This search aims to find which of 10 crystals of space group P3m1 reaches a Young's modulus of 72.2 GPa, to within 6.0 GPa. The calculations use PBEsol in the unnamed plane-wave code, one crystal after another.

Earlier calculations already provide the volume per atom of each candidate, listed in the table below.

```
candidate,volume per atom (Å³)
AlGa2Sb2As,26.8
Al2BiP,25.7
MgHg2Te3,34.1
Ga6PN5,12.6
NiRhRu2,12.8
VMoSi2C4,11.0
AlCuAg2,15.1
MgGeN2,12.0
GaBP2,15.6
Ga3SbAsP,23.7
```

Earlier results for crystals of space group P3m1 offer a useful guide: among them, a larger volume per atom mostly goes with a lower Young's modulus. That pattern shapes the choice of which candidate to try.

First in line is AlCuAg2, with a calculated Young's modulus of 102.7 GPa.

The value lies above the target. A larger volume per atom is needed, and GaBP2, with 15.6 Å³, gives 180.1 GPa.

The result for GaBP2 moved away from the target, against the rule of thumb, so the volume per atom is evidently not all that counts. The search goes on. Being too high, the result points towards a larger volume per atom, so Al2BiP is tried next. Its volume per atom is 25.7 Å³, and it yields 68.8 GPa.

With that, the target of 72.2 GPa is met within the tolerance, and the search has found its crystal after three runs.